Target volume per atom of ZnCu2 (I4/mmm) and the corresponding biaxial strain in the (001) plane

The task is to find the biaxial strain in the (001) plane at which the volume per atom of ZnCu2 (I4/mmm) reaches 12.093 Å³, to within 0.008 Å³. Calculations with PET-MAD-S 1.6 in UPET 0.3.1 are used to answer it. The settings that can be calculated are -1, 0, +1 and +2 %. Values in between cannot be run.

The first run, at +2 %, gives 12.226 Å³. The result stands too high, and stretching a crystal usually gives it more volume. On that basis +1 % is chosen next and gives 12.151 Å³. On a linear estimate the target lies at roughly +0.2 %, so the next run was at 0 %. It gives 12.098 Å³. That is close enough to the target, and the search stops at this point.